## Dependence of the Young's modulus of GaInP2 (R3m) on share of P replaced by Sb

The search determines the share of P replaced by Sb at which the Young's modulus of GaInP2 (R3m) reaches 38.1 GPa to within 3.0 GPa, using SevenNet-l3i5 calculations in SevenNet. Values exist only at 0, 50, 75 and 100 %, with no intermediate settings.

A first calculation at 50 % yields 63.0 GPa.
This is too high, and the direction is not yet known, so a second run is made at 75 %, giving 46.8 GPa.
A linear estimate places the target at about 88 %. The run at the nearest setting, 100 %, yields 37.9 GPa.
As this lies within the tolerance, no further runs are needed. The search took three runs.